## Searching crystals of space group P-6m2 for a target density

Goal: find among 12 crystals of space group P-6m2 one with a density of 8.149 g/cm³ within 0.300 g/cm³. Candidates are calculated one after another using PET-OMat-S in UPET 0.3.1.

Known mean atomic mass of each candidate:

```
candidate  mean atomic mass (u)
Ti4AlPbC2                  56.2
NbMo2N3                    54.5
ScBN2                      20.9
ScVAlC                     33.7
YGaIn2O6                   48.4
Ta4Cr3WN8                  73.5
YNbSN2                     48.4
Al6CuIr                    52.2
TaCrMo2N4                  60.1
W2Mo5N7                    67.5
CdCu2Sn                    89.6
GaBC                       30.8
```

Known trend for crystals of space group P-6m2: mean atomic mass and density mostly rise together. The choice of candidates follows this.

The first candidate is YNbSN2. Its density comes out as 5.301 g/cm³.

The value is too low, so the search moves to a higher mean atomic mass. Ta4Cr3WN8 has 73.5 u, and its result is 12.213 g/cm³.

Linear estimate from the last two results: mean atomic mass of about 58.7 u. Nearest remaining candidate: TaCrMo2N4, 60.1 u. Result: 10.130 g/cm³.

That is too high. Next comes a crystal with a lower mean atomic mass: Al6CuIr, at 52.2 u. It gives 5.530 g/cm³.

A straight line through the last two results puts the target at a mean atomic mass of about 56.7 u. Ti4AlPbC2 comes nearest among those left, at 56.2 u. It gives 6.252 g/cm³.

End of search. The mean atomic mass of the wanted crystal should be between 56.2 u and 60.1 u. That estimate rests on the results and on the search rule. No untried candidate falls in this range. The closest result came from Ti4AlPbC2: 6.252 g/cm³. Total: five runs.